Using G0W0@PBEsol in VASP 6.6.1, we searched for the pressure at which the band gap of CdSe (zinc blende) came to 1.21 eV, within 0.01 eV. All crystals had first been relaxed with PBEsol, and these structures were then used for the calculations. We were able to run the calculations at 0, 1.5, 3 and 4.5 GPa and at no other settings.

I started at 4.5 GPa, which gave 1.40 eV. With the first result too high at the outermost setting, only one direction was left to search. I then ran 3 GPa, and it gave 1.34 eV. The last two runs, joined by a straight line, pointed to about -0.3 GPa. Since the nearest available setting was 0 GPa, the run was made there. It gave 1.21 eV. Since this lay within the tolerance, no further runs were needed, and three runs had been made in total.

The table below gives every run that was made, in the order in which it was done.

```
pressure (GPa)	band gap (eV)
4.5	1.40
3	1.34
0	1.21
```